Screening of crystals that contain bismuth for a target transverse speed of sound

Among 13 crystals that contain bismuth, a crystal with a transverse speed of sound of 1.559 km/s within 0.060 km/s is sought. The transverse speed of sound is calculated for one candidate at a time, with SevenNet-l3i5 in SevenNet 0.13.0. Earlier calculations give the mean nearest-neighbour distance of every candidate, as listed in the following table.

| candidate | mean nearest-neighbour distance (Å) |
|---|---|
| GaInBi2 (P-4m2) | 2.83 |
| CuBiO2 (P4mm) | 2.12 |
| NaZr2BiO6 (C2/m) | 2.08 |
| CuBi2O6 (P4_2/mnm) | 2.07 |
| Ba2Bi2Se3O2 (C2/m) | 2.52 |
| TiAlBi2O6 (P4/mmm) | 2.07 |
| NiBiO3 (cubic perovskite) | 2.06 |
| Al2RuBiO6 (R3) | 1.95 |
| AlRuBi2O6 (R-3) | 2.04 |
| GaInBi2 (P4_2/nmc) | 3.07 |
| SrMg2Bi2 (P-3m1) | 3.08 |
| ScRuBi2O6 (R3) | 2.14 |
| RuBiO3 (R3m) | 2.08 |

The choice is guided by earlier results for crystals that contain bismuth, in which a larger mean nearest-neighbour distance mostly came with a lower transverse speed of sound.

The search starts with SrMg2Bi2, which gives 1.436 km/s. A smaller mean nearest-neighbour distance is sought because the last value is too low. The candidate GaInBi2 (P4_2/nmc) (3.07 Å) is taken and gives 0.616 km/s. A step away from the target is seen for GaInBi2 (P4_2/nmc), against the rule of thumb. The mean nearest-neighbour distance is thus not all that matters. The search is resumed. With the result too low, Ba2Bi2Se3O2 is calculated next, as its mean nearest-neighbour distance of 2.52 Å is smaller. The value obtained is 1.566 km/s. The target of 1.559 km/s is met, so this is the crystal that was looked for.